This page tracks a search among 13 crystals of space group I4/mcm. The goal is an effective electron mass of 0.255 mₑ, give or take 0.020 mₑ. Candidates are calculated one by one with r2SCAN in GPAW 26.7.0.

We already have minimum direct gaps for all candidates from earlier calculations. They are listed below.

```
candidate  minimum direct gap (eV)
KHF2                          8.08
SrPbO3                        0.44
AlGaTe2                       0.57
CaPbO3                        0.59
Cs3ZnBr5                      4.40
CdPbTe2                       0.62
KClF4                         4.03
KInTe2                        1.58
AlGaS2                        0.52
AlTlTe2                       0.92
SrHfO3                        4.72
Cs3MgBr5                      4.59
YTlSe2                        1.81
```

Among crystals of space group I4/mcm, a larger minimum direct gap mostly goes with a larger effective electron mass. This comes from earlier results. It helps us pick the next candidate.

The first candidate is YTlSe2. Its effective electron mass comes out as 0.375 mₑ.

This is too high. So we pick a crystal with a smaller minimum direct gap: AlTlTe2, at 0.92 eV. It gives 0.381 mₑ.

The rule of thumb fails for AlTlTe2. Its result moved away from the target, so the minimum direct gap is not the whole story. Since the value is too high, we look for a smaller minimum direct gap. AlGaS2 has 0.52 eV. It gives 0.289 mₑ.

Above target. The next choice is SrPbO3, with a smaller minimum direct gap of 0.44 eV. Its result is 0.246 mₑ.

The result is close enough to the target. So this crystal is the one we wanted.